This memo tracks a search: for Ti3VSi4 (Pmmm), what biaxial strain in the (010) plane brings the strain normal to the plane to 2.378 % within 0.300 %? Each run uses PBE in Quantum ESPRESSO. For this study, runs are limited to -3, -1.5, +1.5 and +3 %, with nothing in between.

First up is -3 %, giving 3.048 %. So far the result is too high. We know that a crystal that is stretched in a plane usually gets thinner across it, so that points to +1.5 % as the next setting. It gives -1.940 %. Between -3 % and +1.5 % is where the target must be, so -1.5 % is next. That run gives 1.679 %. This one does not converge on a setting. The target, 2.378 %, lies between what -3 % and -1.5 % give, and both are outside the tolerance. -3 % comes closest with 3.048 %. Linear interpolation suggests about -2.3 % would hit it.

All of the runs mentioned so far are summarised below, in the sequence in which they were made.

| strain (%) | normal strain (%) |
|---|---|
| -3 | 3.048 |
| 1.5 | -1.940 |
| -1.5 | 1.679 |